Films that contain cadmium with a chosen ionisation energy

Search among 10 films that contain cadmium for an ionisation energy of 5.37 eV, within 0.03 eV. Each ionisation energy is calculated separately, with r2SCAN in VASP. We start from known values. Earlier calculations give the following band gap for the candidates:

```
candidate          crystal structure    film  band gap (eV)
Cd2PCl(11-20)                   P3m1   4.3 Å           2.21
CdPb4Te4S(11-20)                 R3m   8.8 Å           1.31
CdSnP2(110)                    I-42d   6.3 Å           0.76
Cd2HgS3(11-20)                  P3m1   6.2 Å           1.74
CdSnAs2(110)                   I-42d   4.3 Å           1.30
MgZn3CdSe5(100)                 Imm2   4.1 Å           2.63
CdGeAs2(110)                   I-42d   6.4 Å           0.68
Cs2MgCdBr6(10-10)              P-3m1  19.7 Å           3.99
Cd2Hg3Te3Se2(010)                 Cm   6.9 Å           1.27
CdPbSe2(10-10)                P6_3mc   3.7 Å           1.55
```

For films that contain cadmium, a larger band gap mostly goes with a higher ionisation energy. We use this to pick the next candidate.

The search begins with Cs2MgCdBr6(10-10), whose ionisation energy is 6.11 eV. Too high. Next comes a crystal with a smaller band gap, Cd2HgS3(11-20) (1.74 eV). Result: 5.96 eV. Since the result is too high, the next candidate has a smaller band gap. This is CdSnP2(110), with 0.76 eV. Its result: 5.50 eV. The last result is too high. So a crystal with a smaller band gap is next: CdGeAs2(110), with 0.68 eV. It gives 5.35 eV. The result is within the tolerance. The search ends with this crystal.